For WMoO4 (P-6m2), the biaxial strain in the (0001) plane is sought at which the volume per atom comes to 11.86 Å³, with a tolerance of 0.03 Å³. Each run uses PBE+D3(BJ) as implemented in GPAW. The available runs are restricted to the settings -1, 0, +1 and +2 %.

The initial run is made at +1 % and gives 11.64 Å³. It is known that stretching a crystal usually gives it more volume. With the present value too low, the appropriate next setting is +2 %, and it gives 11.84 Å³. This meets the target within the tolerance, and the search is concluded.